Using rigid-ion Morse as run in LAMMPS 22 Jul 2025, calculations are performed for MgZnO2 (R-3m) at several values of the strain along [0001] under uniaxial stress until its volume per atom lies within 0.01 Å³ of 9.36 Å³. Runs can be carried out only at -2, -1, 0, +1 and +2 %, so the answer has to be found among these settings.

Starting at -1 %, the calculation returns 9.24 Å³. Stretching a crystal usually gives it more volume, as is known from physics. With the current value too low, this fixes the side on which the next setting lies, and +1 % was therefore run. Its result was 9.34 Å³.

This moved towards the target without reaching it. Continuing in the same direction, a run at +2 % gives 9.39 Å³. The target of 9.36 Å³ lies between the results for +1 % and +2 %, which are neighbouring settings, yet neither result falls within the tolerance. The closest is +1 %, with 9.34 Å³. A straight line between the two results reaches the target at about +1.4 %.